### Finding the biaxial strain in the (0001) plane at which AlN (wurtzite) reaches a target density

At which biaxial strain in the (0001) plane does the density of AlN (wurtzite) reach 3.25 g/cm³, within 0.01 g/cm³? This question is answered by calculations with PBEsol in Quantum ESPRESSO 7.5. Only the settings -0.75, 0, +0.75 and +1.5 % can be used in the calculations.

The first run, at -0.75 %, gives 3.28 g/cm³. The value obtained so far is too high. Since stretching a crystal usually lowers its density, the next run uses 0 %, which gives 3.25 g/cm³. The result falls within the tolerance, and the search stops after two runs.